At which biaxial strain in the (111) plane does Ge7C (P-43m) have a mean nearest-neighbour distance of 2.210 Å? A deviation of up to 0.002 Å is accepted. The search uses r2SCAN calculations run in VASP 6.6.1. The set of accessible settings is limited to -1.6, -0.8, 0, +0.8 and +1.6 %.

The first run is made at 0 %. It gives 2.232 Å. The last result was too high. It follows from physics that stretching a crystal usually moves its atoms apart. The search accordingly proceeds to −0.8 %. The run gives 2.221 Å. A linear estimate from the last two runs gives about −1.60 %. The closest setting available is −1.6 %. The run there gives 2.209 Å. This matches the target of 2.210 Å closely enough. The search ends.